## The density of crystals of 5 elements: a search for a set value

Which of 8 crystals of 5 elements has a density of 5.044 g/cm³, within 0.100 g/cm³? We calculate the density for one candidate at a time, with SevenNet-0 in SevenNet.

The known values of the mean atomic mass are these:

```
candidate             mean atomic mass (u)
Ge2Sb2Te2Se2S (Cm)                    92.7
In4Ni3Cu2Ag2Pd5 (Cm)                  94.4
Lu3ScAl2Ga2O12 (R3)                   47.8
BaSrPb2HF7 (Amm2)                     64.4
BaSr2PbHF7 (Pm)                       54.5
SrZrHfPbO6 (F-43m)                    66.1
ZrHfGeSnO8 (I-4)                      49.1
KSrSiO3F (P-6m2)                      31.7
```

Earlier results hold a useful hint for crystals of 5 elements. Those with a higher mean atomic mass tend to have a higher density. So the mean atomic mass guides the search.

We start with KSrSiO3F. The result is 2.772 g/cm³.

Too low. We need a higher mean atomic mass, so we take BaSr2PbHF7 (54.5 u). It gives 5.025 g/cm³.

The result is close enough to 5.044 g/cm³, and the search stops here.